Mean nearest-neighbour distance of MgZnGe2O6 (R3) as a function of strain along [11-20] under uniaxial stress

This memo describes a search for the strain along [11-20] under uniaxial stress at which MgZnGe2O6 (R3) has a mean nearest-neighbour distance of 1.924 Å, with a tolerance of 0.001 Å. The calculations use SevenNet-l3i5 in SevenNet. Only the following settings can be evaluated: -2.4, -1.6, -0.8 and 0 %.

At -2.4 %, the initial run gives 1.910 Å.

At this stage the result is too low. It is known that stretching a crystal usually moves its atoms apart. The search therefore moves to -1.6 %, where the value is 1.914 Å.

From a straight line through the previous two points, the target should be reached at roughly +0.40 %. The next run, at 0 %, gives 1.924 Å.

The result is close enough to the target, and the search stops after three runs.

The table below lists each run described above, in the order performed.

| strain (%) | mean nearest-neighbour distance (Å) |
|---|---|
| -2.4 | 1.910 |
| -1.6 | 1.914 |
| 0 | 1.924 |